## Dependence of the volume per atom of GaAlP2 (P-4m2) on strain along [001] under uniaxial stress

The question addressed here is at which strain along [001] under uniaxial stress the volume per atom of GaAlP2 (P-4m2) reaches 20.130 Å³, within 0.008 Å³. It is answered by LDA calculations in GPAW. Calculations can be carried out only at -0.75, 0, +0.75 and +1.5 %.

Starting at 0 %, the calculation returns 20.080 Å³. The current value is too low. It is known that stretching a crystal usually gives it more volume. The search therefore moves to +1.5 %, which yields 20.184 Å³. The straight line through the two most recent results meets the target at roughly +0.72 %. At +0.75 %, the nearest setting that can be used, the calculation gives 20.131 Å³. With this result inside the tolerance, the search ends.

A complete record of the runs described above, in the order in which they were made, is given in the following table.

| strain (%) | volume per atom (Å³) |
|---|---|
| 0 | 20.080 |
| 1.5 | 20.184 |
| 0.75 | 20.131 |